Picking a crystal by its mean nearest-neighbour distance among crystals of space group R3m that contain sulfur

We search 10 crystals of space group R3m that contain sulfur for a mean nearest-neighbour distance of 2.45 Å, within 0.02 Å, calculating one candidate after another with PBEsol in VASP. We already have the mean atomic mass of each candidate, shown below.

```
candidate	mean atomic mass (u)
FeBiS3	72
CdFeSO	54
CaMnS2	40
Mg2TeS	52
Pb5Te2Se2S	148
ZnGaPS	50
LiGaS2	35
Sc2Ni2SnS	60
Mg2SnPb2S5	74
Ni2SeS	57
```

For crystals of space group R3m that contain sulfur, earlier results point to a pattern: when the mean atomic mass is higher, the mean nearest-neighbour distance is mostly larger as well. We choose candidates with that in mind. Starting with LiGaS2, we get 2.24 Å. The result falls short, so we pick Sc2Ni2SnS, whose mean atomic mass is higher at 60 u. We get 2.44 Å. This is the crystal we were after, found after two runs.